### The density across crystals that contain silicon and the search for a target value

We search 8 crystals that contain silicon for one with a density of 4.149 g/cm³ to within 0.100 g/cm³. Candidates are calculated one after another using PBE in VASP.

The table below lists the known mean atomic mass of every candidate.

```json
[
  {"candidate": "CoAuSi4 (R-3m)", "mean atomic mass (u)": 61.4},
  {"candidate": "SiGe3Sn4 (Cm)", "mean atomic mass (u)": 90.1},
  {"candidate": "Si3Ge3N8 (P-6)", "mean atomic mass (u)": 29.6},
  {"candidate": "Si4SnC5 (Imm2)", "mean atomic mass (u)": 29.1},
  {"candidate": "CoNi3Si4 (R3)", "mean atomic mass (u)": 43.4},
  {"candidate": "Ti2Si (R-3m)", "mean atomic mass (u)": 41.3},
  {"candidate": "Fe6SiGe (P4/mmm)", "mean atomic mass (u)": 54.5},
  {"candidate": "NbSiO4 (R-3m)", "mean atomic mass (u)": 30.8}
]
```

Earlier results for crystals that contain silicon show a tendency for the density to be higher when the mean atomic mass is higher. This is used to guide the selection.

A first calculation for Fe6SiGe yields 7.729 g/cm³. This is too high, so a crystal with a lower mean atomic mass comes next: Si4SnC5, whose mean atomic mass is 29.1 u. It gives 4.204 g/cm³. The search thus ends with this crystal, which meets the target within the tolerance.